At which biaxial strain in the (001) plane does the minimum direct gap of MgZnSe2 (P-4m2) reach 2.47 eV, within 0.01 eV? This is determined by calculations with mBEEF in VASP. No settings other than 0, +0.75, +1.5 and +2.25 % were considered in the calculations.

At 0 %, the first run yields 2.66 eV.

A value that was too high was obtained in the first run, which used one of the two extreme settings. The remaining candidates all lay on one side, and +0.75 % was taken next. The result was 2.60 eV.

By a linear estimate from the last two runs, the target lies at about +2.37 %. The run is made at the nearest available setting, +2.25 %, and gives 2.47 eV.

The deviation from the target is within the tolerance. The search was therefore closed.